# AlGaB2N4 (R3m): finding the pressure that gives the wanted lattice parameter a

The question here is which pressure gives AlGaB2N4 (R3m) a lattice parameter a of 2.859 Å, within 0.002 Å. I calculated it with r2SCAN-L in VASP 6.6.1. Runs are possible at 0, 3, 6 and 9 GPa and at no other settings.

Starting at 0 GPa, I get 2.871 Å. The result so far is too high. Since pressure usually shortens the lattice parameters, I moved to 6 GPa, which gives 2.846 Å.

By a straight line through the two latest results the target lies at about 2.9 GPa. At 3 GPa, the closest available, I get 2.858 Å. That is close enough to 2.859 Å, so I ended the search here.